To determine the pressure at which RbPbBr3 (cubic perovskite) attains a mean nearest-neighbour distance of 3.03 Å, within 0.01 Å, a series of PBE calculations was carried out in Quantum ESPRESSO 7.5. Only the settings 0, 2, 4 and 6 GPa can be examined, as the runs are restricted to these values.

The search begins at 0 GPa, where the value is 3.24 Å. It is known that pressure usually brings the atoms closer together. As the result so far was too high, the search continued with 2 GPa, yielding 3.15 Å. The straight line connecting the two latest results crosses the target at about 4.7 GPa, and the nearest available choice, 4 GPa, gives 3.08 Å. According to a linear estimate from the last two runs, the target lies near 5.4 GPa. At 6 GPa, the nearest setting available, the calculation yields 3.03 Å. This is close enough to the target of 3.03 Å, and the search ended after four runs.